## Volume per atom of SiO2 (P3_121) as a function of pressure

Target: volume per atom of SiO2 (P3_121) equal to 12.629 Å³ ± 0.100 Å³, varying the pressure. Method: PET-MAD-S 1.6, run in UPET. Calculations are available only at the following settings: 0, 5, 10 and 20 GPa.

Starting at 5 GPa, the result is 11.390 Å³.

The current result is too low, and pressure lowers the volume per atom. The search therefore moves to 0 GPa. Result: 12.647 Å³. The deviation from 12.629 Å³ is within the tolerance. The search is complete after two runs.